## Adjusting biaxial strain in the (001) plane to reach a chosen minimum direct gap in HfSiSn2O8 (Cmmm)

The question addressed is which biaxial strain in the (001) plane gives HfSiSn2O8 (Cmmm) a minimum direct gap of 2.049 eV to within 0.030 eV. The answer comes from a series of PBEsol calculations in ABINIT 10.8.3. Calculations are limited to a fixed set of settings, namely -1.5, 0, +1.5 and +3 %.

The first run, at 0 %, gives 2.153 eV. This is too high, and a single run does not show which way the setting should move, so a second run follows at -1.5 %. It gives 2.336 eV. The linear estimate from the last two runs is about +0.9 %. Taking the nearest available setting, +1.5 %, the calculation gives 1.981 eV. The search ends without a setting that satisfies the tolerance. Its best result comes from +1.5 %, at 1.981 eV. Since the target of 2.049 eV falls between the values for the adjacent settings 0 % and +1.5 %, a linear estimate between them puts the matching setting near +0.9 %.

Each run mentioned above appears in the table below, listed in the order of execution.

| strain (%) | minimum direct gap (eV) |
|---|---|
| 0 | 2.153 |
| -1.5 | 2.336 |
| 1.5 | 1.981 |